This run series determines the pressure at which the band gap of CdF2 (fluorite) reaches 6.24 eV, within 0.02 eV. Each run is a PBE0@PBE calculation in GPAW. PBEsol was used for an earlier relaxation of the crystal structures. Only the settings 0, 3, 6, 9 and 12 GPa are available for runs.

At 0 GPa, the first run gives 5.90 eV. With 3 GPa, the second run gives 6.00 eV. It is chosen because the first run, made at the end of the range, gave a value that is too low. Only one side of the range was left to search. A linear estimate from the last two runs puts the target near 10.2 GPa. The closest setting that can be used is 9 GPa. It gives 6.16 eV. The last two results define a straight line. This line meets the target at about 12.0 GPa. The next run uses the nearest setting, 12 GPa, and gives 6.23 eV. The result matches the target of 6.24 eV within the tolerance. No further runs are needed.